For Al2O3 (R-3c), the biaxial strain in the (0001) plane is sought at which its minimum direct gap comes to 6.130 eV, within 0.030 eV, by means of PBE calculations performed with FLEUR MaX-R8.1. The calculations start from crystal structures that had already been relaxed with PBEsol. Calculations are available only at -3, -2, -1 and 0 %, so the answer can be given only in terms of these settings.

Starting at -3 %, the first run returns 6.649 eV.

The opening run used a setting at the limit of the range, and its value turned out to be too high. This left only one side of the range open, so the search moved on to -2 %, where the value was 6.504 eV.

A linear estimate from the two latest runs gives about +0.6 % for the target, and the nearest available setting, 0 %, produces 6.132 eV.

This falls within the tolerance around the target of 6.130 eV, so the search closes after three runs.

All of the calculations mentioned in this section are gathered in the following table, which preserves the order in which they were made.

| strain (%) | minimum direct gap (eV) |
|---|---|
| -3 | 6.649 |
| -2 | 6.504 |
| 0 | 6.132 |